**Screening crystals of two elements by transverse speed of sound**

The task is to find, among 13 crystals of two elements, one whose transverse speed of sound is 1.3 km/s within 0.2 km/s. The transverse speed of sound comes from PET-MAD-S 1.6 calculations in UPET, run for one candidate at a time.

The table below gives the known mean atomic mass of each candidate.

| candidate | structure | mean atomic mass (u) |
|---|---|---|
| NbRu2 | I4/mmm | 98 |
| MgAg | CsCl type | 66 |
| HfC | rock salt | 95 |
| MgPd | R-3m | 65 |
| Si7Pb9 | Cm | 129 |
| LaCd | CsCl type | 126 |
| AlN | wurtzite | 20 |
| SnSe2 | Fd-3m | 92 |
| Si7C5 | Cm | 21 |
| AlN | NiAs type | 20 |
| SiC | P3m1 | 20 |
| NbMo2 | P-3m1 | 95 |
| W2Mo5 | R-3m | 121 |

Among crystals of two elements, a higher mean atomic mass has mostly gone with a lower transverse speed of sound in earlier results, so the next candidate is chosen accordingly. I started with AlN (NiAs type) and got a transverse speed of sound of 6.8 km/s. To bring the value down, the next candidate has a higher mean atomic mass: LaCd (126 u). The result is 1.2 km/s. The value is acceptably close to 1.3 km/s, which makes this crystal the answer.